This search targets a minimum optical phonon frequency of 20.0 cm⁻¹ (within 0.5 cm⁻¹) for HgH3CSO3 (C2/c) by varying the pressure. All runs use rVV10 in the unnamed plane-wave code. Calculations were feasible at 0, 1.5, 3, 4.5 and 6 GPa and at no other setting.

A first calculation at 0 GPa results in 28.9 cm⁻¹. I began at an extreme of the setting range and obtained a value above the target. That left settings on one side only, and I continued with 1.5 GPa, which yielded 28.3 cm⁻¹. I continue in the same direction to 4.5 GPa, as the previous step was too short. It gives 25.6 cm⁻¹. Moving on in the same direction to 6 GPa, since the last step fell short, I find 19.9 cm⁻¹. This matches the target of 20.0 cm⁻¹ within the tolerance, so I stopped the search after four runs.